At which pressure does the volume per atom of Al3Pt2 (P-3m1) reach 15.13 Å³, within 0.06 Å³? r2SCAN calculations in VASP 6.6.1 answer this. Runs can be done only at 0, 4, 8, 12 and 16 GPa.

The first run, at 0 GPa, gives 15.92 Å³. The value so far is too high. Since pressure lowers the volume per atom, the next setting is 4 GPa, which gives 15.57 Å³. A linear estimate based on the last two runs gives about 9.0 GPa. The closest setting available is 8 GPa, with 15.26 Å³. The value moved toward the target without reaching it. Going further, to 12 GPa, gives 14.97 Å³. Neither 8 GPa nor 12 GPa, two neighbouring settings, gives a result within the tolerance, although 15.13 Å³ lies between their results. 8 GPa comes closest with 15.26 Å³. The interpolated setting is about 9.8 GPa.